### Density of states near the Fermi level of YB2C2 (P4/mbm) as a function of thickness of a film with (101) faces

For YB2C2 (P4/mbm), the question is which thickness of a film with (101) faces gives a density of states near the Fermi level of 0.25 states/eV per atom within 0.01 states/eV per atom. Each run is a PBEsol calculation in VASP 6.6.1. Calculations are available only at 5.8, 7.3, 8.8 and 10.2 Å.

A first calculation at 5.8 Å yields 0.34 states/eV per atom.

A value above the target at the end of the range leaves only one direction open. The run with 8.8 Å comes next and gives 0.22 states/eV per atom.

Since the target falls between the runs at 5.8 Å and 8.8 Å, the next run is at 7.3 Å, between them. The result is 0.26 states/eV per atom.

The result lies within the tolerance, and the search stops here.

The table below gives every run in the order it was made.

| thickness (Å) | DOS within 0.2 eV of the Fermi level (states/eV per atom) |
|---|---|
| 5.8 | 0.34 |
| 8.8 | 0.22 |
| 7.3 | 0.26 |